The aim of this numerical experiment is to find the biaxial strain in the (10-10) plane at which the effective hole mass of Lu3CuTe2S3 (P-62m) reaches 0.556 mₑ, within 0.020 mₑ, using PBE calculations in GPAW 26.7.0. Only the settings -3, -1.5, 0 and +3 % are admissible in the runs, which means that the search proceeds over these values alone.

At 0 %, the starting point of the search, the result is 0.664 mₑ. The first value is above the target, and to learn which direction to take, we perform a second run at −1.5 %, where the result is 0.612 mₑ. A straight line through the last two runs reaches the target at about −3.1 %. The nearest available setting is −3 %, and there the calculation gives 0.564 mₑ. The target of 0.556 mₑ is thus met within the tolerance, which concludes the search.